The task: find, among 12 crystals that contain aluminium, a crystal whose band gap equals 10.46 eV to within 0.30 eV. DD-RSH-CAM calculations in VASP 6.6.1 handle one candidate at a time. Before these calculations, PBEsol relaxes the crystal structures.

Each candidate comes with a known mean atomic mass, listed below.

| candidate | mean atomic mass (u) |
|---|---|
| LiAlO2 (R-3m) | 16.48 |
| Mg2ZnAl3Sb3Te3 (Cm) | 78.58 |
| ZnAlAsS (R3m) | 49.84 |
| ZnAlSbTe (R3m) | 85.43 |
| MgAlGaO4 (Imma) | 26.43 |
| Al3BiAs2 (Imm2) | 73.30 |
| Li3AlGa2O6 (C2/m) | 23.60 |
| MgHfAl2O6 (R3) | 35.28 |
| AlGaAsP (Pmm2) | 50.65 |
| MgZnAl2Ga2O8 (Imm2) | 29.36 |
| Al3SbAs2 (Imm2) | 58.76 |
| ScAlIn2N4 (R3m) | 44.70 |

Among crystals that contain aluminium, a higher mean atomic mass mostly goes with a smaller band gap, according to earlier results. This guides our choice of candidates.

First we compute Al3BiAs2 and find a band gap of 1.21 eV. We need a lower mean atomic mass and take LiAlO2, with 16.48 u. It returns 10.45 eV. This meets the target 10.46 eV, so this crystal is the one we look for. The search ends after two runs.